## Screening films with (010) faces that contain arsenic by ionisation energy

Target: an ionisation energy of 5.08 eV, within 0.04 eV, among 14 films with (010) faces that contain arsenic. Candidates were calculated one by one with r2SCAN in VASP.

Earlier calculations give the band gap of each candidate:

| candidate | crystal structure | film | band gap (eV) |
|---|---|---|---|
| Al3Ga3Sb2As3P(010) | Cm | 18.4 Å | 1.02 |
| Al2In3As3P2(010) | Cm | 8.3 Å | 1.64 |
| Al2InBi2As(010) | Cm | 8.9 Å | 0.98 |
| Al2GaInSbAs3(010) | Cm | 6.2 Å | 0.58 |
| AlIn2AsP2(010) | Cm | 8.2 Å | 1.72 |
| Al2GaAsP2(010) | Imm2 | 9.8 Å | 1.19 |
| Al2InSb2As(010) | Cm | 8.7 Å | 1.19 |
| RuAs4(010) | P2_1/c | 10.2 Å | 0.23 |
| Al4GaSb4As(010) | Cm | 8.7 Å | 1.09 |
| Ga3In3Sb2As4(010) | Cm | 19.2 Å | 0.54 |
| AlGaIn4As6(010) | Cm | 12.6 Å | 1.07 |
| CdPbAsP(010) | Cc | 4.3 Å | 1.02 |
| Ga3InAs2P2(010) | Cm | 8.0 Å | 1.44 |
| Al3AsP2(010) | Imm2 | 11.8 Å | 1.42 |

The choice is guided by earlier results for films with (010) faces that contain arsenic: in these, a larger band gap usually comes with a higher ionisation energy.

1. First up is Ga3InAs2P2(010): its ionisation energy comes out at 5.38 eV.
2. The value is too high, so the next candidate, AlGaIn4As6(010), has a smaller band gap (1.07 eV). It yields 5.08 eV.

This is the crystal sought, so the search ends here.